We want to know at what share of Cs replaced by Rb the density of CsF (rock salt) comes to 4.58 g/cm³, give or take 0.04 g/cm³. To find out, we run PBEsol in VASP 6.6.1. The available settings are 0, 25, 50, 75 and 100 %. Nothing in between can be computed.

Our starting point is 75 %, with a result of 4.14 g/cm³. We are below the target and do not yet know which way to go, so we also run at 100 %. That gives 3.93 g/cm³. The linear estimate from the last two runs is about 23 %. At 25 %, the nearest available setting, we get 4.56 g/cm³. This value is close enough to the target, and we stop after three runs.